### Tuning the mean nearest-neighbour distance of Si3GeO8 (P2/m) by share of Si replaced by Sn

This section describes a search for the share of Si replaced by Sn that brings the mean nearest-neighbour distance of Si3GeO8 (P2/m) to 2.0078 Å, with a tolerance of 0.0100 Å. All runs use SevenNet-l3i5+D3(BJ) in SevenNet 0.13.0. Calculations can be performed only at 0, 33.3, 66.7 and 100 %.

The first run is made at 0 % and gives 1.7930 Å. With the first run made at a limit of the range and its value too low, settings on only one side are left for consideration. 33.3 % is selected next. The result is 1.8211 Å. Moving on in the same direction, a run at 66.7 % is made, giving 1.8879 Å. To continue the change that moved the value toward the target, the next run is placed at 100 %. The result is 2.0030 Å. The search therefore ends, the target of 2.0078 Å having been reached within the tolerance after four runs.

The table below lists each run described above, in the order of execution.

```
share replaced (%),mean nearest-neighbour distance (Å)
0,1.7930
33.3,1.8211
66.7,1.8879
100,2.0030
```